# Finding a target work function among films with (100) faces

Which of 10 films with (100) faces has a work function of 4.5 eV, within 0.1 eV? The work function is calculated for one candidate at a time, with PBE in SIESTA 5.4.2. From earlier calculations, we already have the mean nearest-neighbour distance for each candidate:

| candidate | crystal structure | film | mean nearest-neighbour distance (Å) |
|---|---|---|---|
| Ir5S2O8(100) | – | 11 Å, S at the surface | 2.010 |
| CoCu2(100) | I4/mmm | 4.9 Å | 2.368 |
| TaVN2(100) | Imm2 | 8.5 Å | 2.077 |
| HfCoNiSi2(100) | I-4m2 | 5.5 Å | 2.342 |
| V2SO3(100) | – | 9 Å, S at the surface | 1.922 |
| NbMo2(100) | Fmmm | 4.8 Å | 2.559 |
| PdF4(100) | I4_1md | 9.9 Å | 1.917 |
| Ba4Sr(100) | I4/m | 16.2 Å | 4.100 |
| Ni2PI(100) | Pmn2_1 | 5.2 Å | 2.287 |
| SrPd2As2(100) | I4/mmm | 8.9 Å | 2.657 |

For films with (100) faces, earlier results help. When the mean nearest-neighbour distance is larger, the work function is mostly smaller. The choice follows this trend. First up: Ni2PI(100), with a work function of 5.0 eV. Above target, so the search turns to a larger mean nearest-neighbour distance. CoCu2(100) has 2.368 Å and gives 4.1 eV. That is too low. So a crystal with a smaller mean nearest-neighbour distance comes next: HfCoNiSi2(100), whose mean nearest-neighbour distance is 2.342 Å. It gives 4.3 eV. After three runs, no match has turned up. The guiding rule, together with these results, places the wanted mean nearest-neighbour distance between 2.287 Å and 2.342 Å. No candidate left to try lies inside that window. Of all the crystals computed, HfCoNiSi2(100) came nearest, with 4.3 eV.